At which pressure does TiAl6Ru3 (Amm2) reach a lattice parameter a of 4.3216 Å, within 0.0060 Å? We answer that by running r2SCAN calculations in VASP. The runs are limited to 0, 5, 10 and 20 GPa, with nothing in between.

Starting at 20 GPa, we get 4.2285 Å. We know that pressure usually shortens the lattice parameters. With the current value too low, the sensible next step is 5 GPa, and that gives 4.3181 Å. That's within the tolerance of the target, so we can stop here.